At what strain along [11-20] under uniaxial stress does the volume per atom of Cu (hcp) reach 12.058 Å³, within 0.007 Å³? Calculations with MACE-MPA-0 in MACE 0.3.16 answer this question. The available runs are limited to 0, +1, +2 and +3 %.

Starting at 0 %, we obtain 12.045 Å³. The value so far is too low. It is known that stretching a crystal usually gives it more volume. The next setting is therefore +1 %, on the side this points to. It gives 12.080 Å³. No available setting meets the target of 12.058 Å³. The two neighbouring settings 0 % and +1 % give results on either side of it. Both miss the tolerance. The nearest result is that of 0 %, which gives 12.045 Å³. Linear interpolation places the target at about +0.4 %.